The maximum zone-centre phonon frequency without LO shift of SiO2 (P3_121) should come to 1144 cm⁻¹, within 1 cm⁻¹. I searched for the biaxial strain in the (0001) plane that does this, using PBEsol in VASP. Keep in mind that the settings are limited to -2.4, -1.2, 0, +1.2 and +2.4 %.

I started at 0 %. That gave 1140 cm⁻¹.

That is too low. One run doesn't tell which way to go, so I ran a second one at -2.4 %. It gave 1135 cm⁻¹.

Drawing a straight line through the last two points gives about +1.9 %. The closest I could run was +2.4 %, which gave 1148 cm⁻¹.

A straight line through the last two runs reaches the target at about +0.9 %. The nearest available setting is +1.2 %. It gave 1144 cm⁻¹.

This lies within the tolerance of the target. The search took four runs.